Finding the biaxial strain in the (001) plane at which Al2TlAsC (P4mm) reaches a target volume per atom

This search varies the biaxial strain in the (001) plane for Al2TlAsC (P4mm) until its volume per atom comes within 0.03 Å³ of 20.85 Å³. Each run uses revTPSS in VASP. Runs are possible only at 0, +1, +2 and +3 %.

Starting at 0 %, the calculation returns 20.50 Å³.

The current result is too low. It is known that stretching a crystal usually gives it more volume. This points to +2 %, which gives 20.86 Å³. The value falls within the tolerance. No further run is needed.